The question is this. At what biaxial strain in its plane does the effective hole mass of Mo2SeS3 (single layer) reach 1.309 mₑ, within 0.008 mₑ? We answer it with GFN1-xTB calculations in tblite. Only a fixed set of settings is allowed: 0, +0.5, +1 and +2 %.

The first run is at +1 %. It gives 1.215 mₑ. The result lies below the target, and one run gives no direction. So we also run at +0.5 %, which gives 1.259 mₑ.

Fit a straight line to the last two points. It meets the target at about -0.07 %. So the next run is at 0 %, the nearest setting, and gives 1.311 mₑ. The result falls within the tolerance. No further runs are needed.